## Screening of crystals that contain tin for a set Young's modulus

SevenNet-l3i5+D3(BJ) calculations in SevenNet are run one candidate at a time to find which of 9 crystals that contain tin has a Young's modulus of 44 GPa, within 4 GPa. Each candidate's volume per atom, known from earlier calculations, is given in the following table.

| candidate | volume per atom (Å³) |
|---|---|
| Hf2SnSe4S2 (Cm) | 23.92 |
| TiSnPb2O6 (P4mm) | 13.40 |
| HfSn4Se10 (P-3m1) | 25.93 |
| GeSnBi4Te8 (Cm) | 32.33 |
| BaSrSn2O4 (P2_1) | 18.66 |
| Zn4SiSnO8 (I-4) | 12.63 |
| NaSn2BiO6 (P4/mmm) | 13.27 |
| ZnSn2O3 (Cmm2) | 17.21 |
| SnC3O8 (C2) | 9.70 |

Guiding the choice here is a trend from earlier results for crystals that contain tin, in which a larger volume per atom mostly comes with a lower Young's modulus.

Starting with Hf2SnSe4S2, the Young's modulus comes out as 49 GPa. Too high. Next comes HfSn4Se10, whose volume per atom is larger at 25.93 Å³, and it gives 42 GPa. The search is complete, since this crystal's result is within the tolerance.